Locating a given longitudinal speed of sound among crystals of space group Im-3m that contain nickel

This record addresses the following question: which of 8 crystals of space group Im-3m that contain nickel has a longitudinal speed of sound of 6.937 km/s, within 0.090 km/s? The longitudinal speed of sound is calculated for one candidate at a time with PBEsol in the unnamed code. Values of volume per atom from earlier calculations are available for all candidates and are shown here.

```
candidate  volume per atom (Å³)
AlNi4Ge3                   12.2
Al4Co3Ni                   11.4
InNi4Ge3                   13.2
Al4NiRu3                   12.8
Al3Ni4Ge                   11.8
Al4CoNi3                   11.6
Al4Ni3Ru                   12.1
GaNi4Ge3                   12.3
```

Among crystals of space group Im-3m that contain nickel, a larger volume per atom has mostly gone with a lower longitudinal speed of sound in earlier results, and the search uses this as a guide.

1. Calculated first, GaNi4Ge3 has a longitudinal speed of sound of 4.648 km/s.
2. This result is too low. A crystal with a smaller volume per atom is therefore next. This is Al4Co3Ni, with a volume per atom of 11.4 Å³. It gives 6.943 km/s.

This value lies within the tolerance, which identifies the crystal sought. The search stops after two runs.